Runs at different values of the shear strain between [1-100] and [0001] were performed with PET-OMAD-S in UPET 0.3.1 in order to bring the mean nearest-neighbour distance of WMoN2 (P-6m2) to 2.130 Å, within 0.001 Å. Runs can be carried out at 0, +1.2, +2.4 and +3.6 % and at no other settings.

A first run at +2.4 % gives 2.140 Å.

This value is too high. Since a single run does not show in which direction the setting must be changed, a second calculation is performed at +1.2 %, which gives 2.149 Å.

The last two runs define a straight line that meets the target near +3.7 %. The closest setting that can be used is +3.6 %, which gives 2.130 Å.

This result meets the target within the tolerance. The search was accordingly concluded, three runs having been made in all.